Calculations with PBEsol in Quantum ESPRESSO 7.5 are performed on one candidate at a time to find which of 12 crystals of space group Pmmm has a Fermi velocity of 2.331 ×10⁵ m/s, within 0.100 ×10⁵ m/s. Earlier calculations provide the mean nearest-neighbour distance for each candidate, as summarized below.

```
candidate  mean nearest-neighbour distance (Å)
TiTaW2                                   2.740
TiTaRe2                                  2.680
Fe2NiPt                                  2.483
InNi3                                    2.479
MnFeCoPd                                 2.535
TiNbAl2                                  2.789
MnCoNi2                                  2.421
TiTaCu2                                  2.668
NiRhRu2                                  2.531
FeCoPdRh                                 2.604
FeCoCuPd                                 2.519
AlAgPtRh                                 2.700
```

In earlier results for crystals of space group Pmmm, crystals with a larger mean nearest-neighbour distance were mostly found to have a higher Fermi velocity, and this was taken into account in choosing the next candidate.

A value of 3.267 ×10⁵ m/s is found for the first candidate, NiRhRu2. This result is too high, so a crystal with a smaller mean nearest-neighbour distance is taken next: MnCoNi2, with a mean nearest-neighbour distance of 2.421 Å. It gives 1.765 ×10⁵ m/s. A linear estimate from the two most recent results suggests a mean nearest-neighbour distance of roughly 2.462 Å. The closest candidate left is InNi3, at 2.479 Å, which yields 2.296 ×10⁵ m/s. This crystal meets the target within the tolerance and is thus the one being looked for.